Comparing crystals that contain barium against a target transverse speed of sound

The aim is to find, among 10 crystals that contain barium, a crystal with a transverse speed of sound of 3.01 km/s within 0.05 km/s. Candidates are calculated one after another with PET-MAD-S 1.6 in UPET 0.3.1. The table below lists the mean atomic mass of each candidate, which is already known.

\begin{tabular}{lr}
\hline
candidate & mean atomic mass (u) \\
\hline
BaAgAs (P6\_3/mmc) & 106.71 \\
Ba2YScSe5 (Cmc2\_1) & 89.26 \\
Ba2Hf2H3N3 (P-4m2) & 67.67 \\
BaSrSn6 (Fm-3m) & 117.15 \\
BaCd2TeC (P3m1) & 100.35 \\
BaSbH (R3m) & 86.70 \\
BaZn2TeC (P3m1) & 81.54 \\
Ba2TaInO6 (P4/mmm) & 66.64 \\
Ba2MgWS6 (Fm-3m) & 67.52 \\
Ba2HI2F (P-4m2) & 91.41 \\
\hline
\end{tabular}

The choice here is guided by earlier results for crystals that contain barium: a higher mean atomic mass mostly comes with a lower transverse speed of sound.

We start with BaCd2TeC, which gives 2.02 km/s. Too low. A lower mean atomic mass should help, so Ba2Hf2H3N3 (67.67 u) comes next and yields 2.98 km/s. This crystal is the one that was looked for, and the search ends here.